Crystals that contain tin: a search by minimum direct gap

The question is which of 15 crystals that contain tin has a minimum direct gap of 0.86 eV, to within 0.10 eV. To answer it, we calculate the minimum direct gap candidate by candidate, using rSCAN in VASP. The table below lists the mean nearest-neighbour distance for each candidate, taken from earlier calculations.

| candidate | structure | mean nearest-neighbour distance (Å) |
|---|---|---|
| SnPbBi2O6 | R-3 | 2.1672 |
| SrSn3Te4 | Pm-3m | 3.2356 |
| Ge3Sn3N8 | R-3m | 1.9784 |
| SnPb2Se3 | I4/mmm | 3.0288 |
| Nb2SnPb3O9 | Pm | 2.0488 |
| Sn3PbTe4 | Pm-3m | 3.2087 |
| Sn3N4 | P6_3/m | 2.0298 |
| SiSn | wurtzite | 2.6052 |
| CaSnO3 | cubic perovskite | 2.1749 |
| TiSnO4 | Pnc2 | 1.9182 |
| Si7Sn | Pmm2 | 2.3799 |
| ZrTiSn2O6 | P4mm | 1.9934 |
| SiGe2Sn | P-4m2 | 2.4899 |
| CdSnO3 | R-3 | 2.0894 |
| CdSnP2 | P-4m2 | 2.5432 |

We can use a trend seen in earlier results for crystals that contain tin. Those with a larger mean nearest-neighbour distance mostly have a smaller minimum direct gap, which tells us where to look.

The first candidate is SrSn3Te4, which gives 0.36 eV. To bring the value up, we go to a crystal with a smaller mean nearest-neighbour distance: SnPb2Se3, at 3.0288 Å. This gives 0.15 eV. The value for SnPb2Se3 went the wrong way, even though its mean nearest-neighbour distance suggested otherwise. So the mean nearest-neighbour distance is not all that counts, and we continue. Since the result is too low, the next candidate should have a smaller mean nearest-neighbour distance. We take SiSn (2.6052 Å) and get 0.43 eV. If we draw a straight line through the last two results, the target falls at a mean nearest-neighbour distance of about 1.9547 Å. The closest remaining candidate is Ge3Sn3N8 (1.9784 Å), which gives 0.93 eV. So this is the crystal we were looking for, and the search stops here after four runs.